# Search over share of Ta replaced by Cr for a specified lattice parameter a of Ta5NbC6 (Pmmm)

The task is to find the share of Ta replaced by Cr at which the lattice parameter a of Ta5NbC6 (Pmmm) reaches 3.0591 Å, to within 0.0100 Å. Calculations with PBEsol in Quantum ESPRESSO 7.5 are used to answer it. For this study, calculations are possible at 0, 40, 60, 80 and 100 % and at no other setting.

Starting at 40 %, the value obtained is 3.0972 Å.
Too high, and the direction is not yet known, so a second point was taken at 0 %, giving 3.1392 Å.
A straight line through the last two runs suggests 76 %. The nearest setting that can be used is 80 %, giving 2.9953 Å.
With the target bracketed by 40 % and 80 %, the next run was made at 60 %: 3.0535 Å.
The search is complete after four runs: 60 %, with a value of 3.0535 Å.